Out of 10 films that contain hafnium, I looked for one with a density of states near the Fermi level of 1.442 states/eV per atom, within 0.010 states/eV per atom. Each candidate was calculated in turn using PBEsol in Quantum ESPRESSO.

Values of the mean nearest-neighbour distance from earlier calculations are available for all the candidates and are listed in the table.

| candidate | crystal structure | film | mean nearest-neighbour distance (Å) |
|---|---|---|---|
| ZrHfTi4N6(100) | C2/m | 9.2 Å | 2.0834 |
| HfTi2(100) | C2/m | 9.7 Å | 2.7432 |
| CaHfZnIr(110) | F-43m | 7.0 Å | 2.7287 |
| HfTi2N3(001) | Immm | 13.7 Å | 2.0990 |
| ZrHfN2(11-20) | P-6m2 | 4.7 Å | 2.1016 |
| HfTiCrN3(110) | I4mm | 8.6 Å | 2.0204 |
| HfWO4(100) | Pmmm | 7.6 Å | 1.9484 |
| HfAs(11-20) | P6_3/mmc | 9.4 Å | 2.5928 |
| Zr2HfN3(010) | Immm | 4.5 Å | 2.2044 |
| HfTiNbN3(010) | Imm2 | 6.5 Å | 2.1034 |

For films that contain hafnium, earlier results suggest that a larger mean nearest-neighbour distance usually goes with a higher density of states near the Fermi level. This trend helped to decide which candidate to try next.

For the first candidate, HfTiNbN3(010), the density of states near the Fermi level is 0.351 states/eV per atom. The value is below the target, so the next candidate has a larger mean nearest-neighbour distance. This is HfTi2(100) (2.7432 Å), which gives 1.444 states/eV per atom. Since this is within the tolerance, the search ended here with the crystal that was being looked for, having needed two runs.